Question: which share of Co replaced by Pd brings the mean nearest-neighbour distance of Co4N (Pm-3m) to 2.0135 Å, within 0.0100 Å? We use PBE calculations in VASP 6.6.1 to find out. You can run the calculation at 0, 37.5, 50, 75 and 100 %, but at no other setting.

Run 1 is at 37.5 %. We get 2.0753 Å.

Too high. With only one run, the direction is unknown. So we try 50 % next and get 2.0953 Å.

That was the wrong direction. The next run is at 0 %, on the other side. It gives 2.0147 Å.

We are close enough to 2.0135 Å now, so we stop. In total we made three runs.

All runs are collected in the following table, in the order in which they were made.

```
share replaced (%)  mean nearest-neighbour distance (Å)
37.5                                             2.0753
50                                               2.0953
0                                                2.0147
```